The electronic permittivity of Rb2Se (antifluorite) should come to 3.30, within 0.01. Calculations in Quantum ESPRESSO 7.5 with PBE show at which share of Se replaced by S this happens. Runs are possible only at 0, 25, 50, 75 and 100 %.

At 75 %, the first result is 3.22. That is too low. One run does not show which way to go, so a second run follows at 100 %. It gives 3.18.

A straight line through the last two results puts the target at roughly 25 %. At 25 %, the nearest setting available, the value is 3.30. This lies within the tolerance, so the search ends after three runs.

In order of execution, the runs are as follows.

| share replaced (%) | electronic relative permittivity |
|---|---|
| 75 | 3.22 |
| 100 | 3.18 |
| 25 | 3.30 |